### Target volume per atom of YSc6N7 (C2/m) and the corresponding biaxial strain in the (010) plane

Calculations with TPSS in VASP 6.6.1 were used to find the biaxial strain in the (010) plane at which YSc6N7 (C2/m) attains a volume per atom of 12.333 Å³, within 0.040 Å³. Results can be obtained at -2, -1, 0, +1 and +2 %, and at no other settings.

A first run was made at +1 % and gave 12.131 Å³. Because stretching a crystal usually gives it more volume, a value that is too low indicates on which side the next setting should lie. Accordingly, +2 % was tried, with a result of 12.321 Å³. This result is within the tolerance, so the search was concluded.